The question is which strain along [11-20] under uniaxial stress brings the mean nearest-neighbour distance of TiPdGe (P-62m) to 2.5286 Å, within 0.0020 Å. It is answered by PBEsol calculations carried out with GPAW. Runs are available at -3, -2, -1 and 0 % and at no intermediate or further settings.

The first run, at -1 %, gives 2.5401 Å. So far the result is too high. From physics, stretching a crystal usually moves its atoms apart. Accordingly, -3 % was run next, and it gave 2.5198 Å. A linear estimate from the last two results gives about -2.1 %. The closest setting that can be used is -2 %, and it gives 2.5299 Å. Since this is close enough to 2.5286 Å, the search is complete.